# A target volume per atom among crystals of space group P-4m2

The goal is to find, among 9 crystals of space group P-4m2, one with a volume per atom of 10.81 Å³ to within 0.50 Å³. We compute the volume per atom candidate by candidate, using PET-MAD-S 1.6+D3(BJ) in UPET.

Here is the mean atomic mass of each candidate, which is already known:

```
candidate   mean atomic mass (u)
LuNbO4                      55.3
ZrHfS4                      66.3
HgICl                      121.0
In4SbAsP2                   89.7
HgIBr                      135.8
ZnHgS2                      82.5
HgIF                       115.5
ZrHfSe4                     97.6
LiIn3P2Te2                  83.6
```

We can lean on earlier results here. For crystals of space group P-4m2, a higher mean atomic mass mostly comes with a larger volume per atom.

1. First up is LiIn3P2Te2, at 28.45 Å³.
2. The result exceeds the target, and the search turns to a lower mean atomic mass. The choice is ZrHfS4, at 66.3 u, which yields 20.57 Å³.
3. That is too high, so a crystal with a lower mean atomic mass comes next: LuNbO4, with a mean atomic mass of 55.3 u. It gives 10.92 Å³.

So the search is over, since this crystal is the one being looked for.